Our question concerns Cu2AgAu (P3m1): for which biaxial strain in the (10-10) plane is its density equal to 12.58 g/cm³, within a tolerance of 0.03 g/cm³? We answer it by calculation, using GPAW with PBEsol. In the present case, a calculation can be run at -2.4, -1.2, 0, +1.2 and +2.4 % only.

To begin with, we try 0 %, and the result is 12.34 g/cm³. Our result is too low, and we use what is known to decide the next step. As stretching a crystal usually lowers its density, the appropriate setting is -1.2 %. With it we obtain 12.45 g/cm³. The last two runs define a straight line, which crosses the target at approximately -2.6 %. At the nearest available setting, -2.4 %, we obtain 12.57 g/cm³. This is within the tolerance of the target, so the search ends here after three runs.